Out of 11 hydrogen interstitials in crystals that contain zirconium, which one has a defect formation energy of -0.4 eV, to within 0.1 eV? I calculated the candidates one by one with PBE in Quantum ESPRESSO 7.5. Here is the maximum shift of a host atom for each candidate, taken from earlier calculations:

```
candidate  crystal structure                                                                   defect  max. shift of a host atom (Å)
ZrHfN2                 P-6m2                                         H interstitial, cell of 37 atoms                            0.1
ZrO2                  P2_1/c                                         H interstitial, cell of 25 atoms                            0.3
Zr3HfCN3                 R3m                                         H interstitial, cell of 33 atoms                            0.1
ZrTiN2                P4/mmm                                         H interstitial, cell of 33 atoms                            0.2
Zr3HfO8                I-42m                                         H interstitial, cell of 25 atoms                            0.5
Zr                       hcp                                         H interstitial, cell of 37 atoms                            0.0
BaZrO3                I4/mcm                                         H interstitial, cell of 31 atoms                            0.3
ZrTi2N3                P-3m1                                         H interstitial, cell of 25 atoms                            0.1
ZrN                   I4/mmm  H interstitial, −3% biaxial strain in the (001) plane, cell of 33 atoms                            0.1
Zr2HfTiO8                 Pm                                         H interstitial, cell of 25 atoms                            0.4
Zr2HfCN2                P3m1                                         H interstitial, cell of 25 atoms                            0.1
```

Earlier results for hydrogen interstitials in crystals that contain zirconium suggest that a larger maximum shift of a host atom usually goes with a higher defect formation energy, and we use that to guide the choice.

First up is the H interstitial in ZrO2, and its defect formation energy is 2.0 eV. That is too high, so the next candidate should have a smaller maximum shift of a host atom: the H interstitial in Zr, with 0.0 Å. It gives -0.4 eV. With this result the crystal counts as a match for -0.4 eV, and no further candidates need to be checked.